The band gap across crystals of space group Amm2: finding a match

The task is to find, among 13 crystals of space group Amm2, a crystal whose band gap is 2.19 eV to within 0.10 eV. Each candidate is calculated in turn with PBEsol, using Quantum ESPRESSO. To guide the choice, the table below lists the mean atomic mass of each candidate, which is already known.

| candidate | mean atomic mass (u) |
|---|---|
| ZrHf6TiO16 | 61.08 |
| MgSiSb2O8 | 35.33 |
| CdCoB2 | 48.24 |
| In4SbAs2P | 95.23 |
| La2Zn6Ge2Sn | 84.92 |
| KHf2AlO6 | 51.91 |
| KYTi2O6 | 31.97 |
| ZrVW2N2 | 89.64 |
| NiPtIr2Si4 | 93.82 |
| NbO2F | 35.98 |
| ZnCdSn4O10 | 50.79 |
| Ag5PS4Cl2 | 64.12 |
| Ga2In2AsP3 | 67.12 |

We can guide the search with a trend seen in earlier results for crystals of space group Amm2: where the mean atomic mass is higher, the band gap is mostly smaller.

As a first candidate we take ZrVW2N2, which gives 0.00 eV.

Because the value is below the target, we look for a lower mean atomic mass and take CdCoB2 (48.24 u). Its result is 0.00 eV.

Since we are below the target, the next candidate should have a lower mean atomic mass. We choose KYTi2O6, whose mean atomic mass is 31.97 u, and get 2.16 eV.

That makes this crystal the one sought, and no further candidates need to be checked.